# Reaching a wanted mean nearest-neighbour distance in LaS (rock salt) by adjusting the pressure

Our aim is to find the pressure at which LaS (rock salt) has a mean nearest-neighbour distance of 2.8875 Å, within 0.0008 Å. To this end we carry out a series of PBEsol calculations in GPAW. We should keep in mind that runs are possible only at 0, 0.5, 1 and 1.5 GPa.

Starting at 1 GPa, we obtain 2.8927 Å.
To correct a value that is too high, we use the fact that pressure usually brings the atoms closer together. It points to 1.5 GPa as the next setting, for which we find 2.8877 Å.
That falls within the tolerance, so no further runs are needed, and the search is complete after two runs.